### A target shear modulus among crystals of space group Pmm2 that contain silicon

This entry looks for a shear modulus of 52.5 GPa, to within 2.0 GPa, among 15 crystals of space group Pmm2 that contain silicon, calculating one candidate at a time with PET-OMAD-S in UPET.

The table below collects the formation energy of each candidate, known from previous calculations.

| candidate | formation energy (eV/atom) |
|---|---|
| HfNb3Si4 | -0.459 |
| GaCu6Si | -0.132 |
| Ti2WMoSi4 | -0.422 |
| Si7Ge5 | 0.010 |
| Si3Ge4Pb | 0.119 |
| NbW3Si4 | -0.216 |
| Ti3WSi2Ge2 | -0.419 |
| Si5Ge6Pb | 0.087 |
| Si5Sn3 | 0.131 |
| SiSnPbC | 0.871 |
| Ag6SiSb | 0.086 |
| Zr2WMoSi4Ge4 | -0.345 |
| TiTa2MoSi4 | -0.401 |
| TiTa2VSi4 | -0.418 |
| HfTiSiGe | -0.534 |

Among crystals of space group Pmm2 that contain silicon, a higher formation energy has mostly gone with a lower shear modulus in earlier results, so the choice is made with that in mind.

HfNb3Si4 is calculated first and gives 64.0 GPa. Too high. Next is NbW3Si4, which has a higher formation energy (-0.216 eV/atom), giving 57.4 GPa. The two most recent results, joined by a straight line, point to a formation energy of roughly -0.036 eV/atom. Si7Ge5, with 0.010 eV/atom, is the nearest remaining candidate, and its calculation gave 46.4 GPa. A linear estimate from the last two results places the target near a formation energy of -0.115 eV/atom. The closest remaining candidate is GaCu6Si (-0.132 eV/atom), which gives 51.4 GPa. Found it. This crystal meets the tolerance after four runs.